At which pressure does the change in volume per atom of InAs (zinc blende) come to -5.72 %, within 0.20 %? Calculations with r2SCAN, run in VASP, are used to find out. Calculations are available only at 1, 2, 3 and 4 GPa.

The first run, at 2 GPa, gives -3.15 %.

As the result is too high and the direction is not yet known, a further run is made at 4 GPa. This gives -5.83 %. As this is within the tolerance around the target, the search ends.